For Hf2Ti3C5 (R-3m), the strain normal to the plane depends on the biaxial strain in the (0001) plane. Runs with PET-MAD-S 1.6 in UPET 0.3.1 are used to find where it equals 0.28 %, within 0.05 %. Runs are possible at -1, -0.5, +0.5 and +1 % and at no other setting.

Starting at -1 %, we obtain 0.50 %. The current value is too high. Since a crystal that is stretched in a plane usually gets thinner across it, the setting should move accordingly. The next run uses +0.5 %. Its value is -0.24 %. By a linear estimate, the target lies at about -0.55 %. The closest setting we can use is -0.5 %, which gives 0.25 %. This lies within the tolerance. The search ends here.

The following table gathers the runs just described. Their order is the order of execution.

| strain (%) | normal strain (%) |
|---|---|
| -1 | 0.50 |
| 0.5 | -0.24 |
| -0.5 | 0.25 |